Calculations with EAM in LAMMPS 22 Jul 2025 were made for one candidate after another, to find among 14 crystals that contain platinum one with a density of 11.187 g/cm³ within 0.300 g/cm³. Each candidate was listed with its mean atomic mass, which was known beforehand.

| candidate | structure | mean atomic mass (u) |
|---|---|---|
| AlAgPt2W12 | P2/m | 170.7 |
| Ni2PdPt | I4/mmm | 104.7 |
| Au6Pt6W3Mo | I4mm | 187.5 |
| Al5Pt | P4/mmm | 55.0 |
| Fe4Pt | I4/mmm | 83.7 |
| Fe5Co6NiPt2 | P4mm | 77.3 |
| Fe3CoPt2 | P3m1 | 102.8 |
| Ag3Pt4 | I4/mmm | 157.7 |
| Fe7Co5NiPt | Amm2 | 67.1 |
| Cu3Pt2 | R-3m | 116.2 |
| FeNi2Pt | P2/m | 92.1 |
| PdPt | I4_1/amd | 150.8 |
| Cu7Ag2Pt3 | P-4m2 | 103.8 |
| Cu6AuPt | Fm-3m | 96.7 |

In earlier results for crystals that contain platinum, those with a higher mean atomic mass had mostly shown a higher density. The candidates were selected on this basis. First, Ag3Pt4 was calculated, giving 16.646 g/cm³. The value lay above the target. FeNi2Pt, with a lower mean atomic mass of 92.1 u, was calculated next and gave 13.030 g/cm³. A linear estimate from the last two results placed the target near a mean atomic mass of 58.7 u. The closest remaining candidate was Al5Pt, at 55.0 u, which gave 5.742 g/cm³. The linear estimate from the last two results pointed to a mean atomic mass of about 82.7 u, and Fe4Pt, whose mean atomic mass was 83.7 u, came closest of the remaining crystals. It gave 11.914 g/cm³. A straight line through the last two results put the target at a mean atomic mass of about 80.3 u. Of the remaining candidates, Fe5Co6NiPt2 (77.3 u) came nearest and gave 11.176 g/cm³. This crystal was the one sought, and no further candidates were examined.